**Finding the pressure that gives Ti2Pb2P3Cl3 (P-6m2) the wanted lattice parameter c**

The question for Ti2Pb2P3Cl3 (P-6m2) is at which pressure its lattice parameter c reaches 6.280 Å, within 0.005 Å. I am answering it with MACE-MPA-0 calculations in MACE. My runs are restricted to 0, 0.5, 1 and 1.5 GPa.

I started at 0 GPa, which gives 6.344 Å. The value so far was too high. Since pressure usually shortens the lattice parameters, I moved to 1 GPa, on the side this points to, and obtained 6.277 Å. That is close enough to the target of 6.280 Å, and the search ends here.